This part of the work searches over share of Rb replaced by Cs for RbF (rock salt) until its mean nearest-neighbour distance matches 2.860 Å to within 0.009 Å, using PBEsol calculations in the unnamed code. Only 0, 25, 50, 75 and 100 % are open to us as settings for the runs.

We started at 50 % and got 2.899 Å. Since the value is too high and one run can't show the direction, we checked 25 % as well, which gives 2.856 Å. This meets the target of 2.860 Å within the tolerance, and the search is finished. An interpolation between the runs puts the setting for exactly 2.860 Å at about 27.3 %.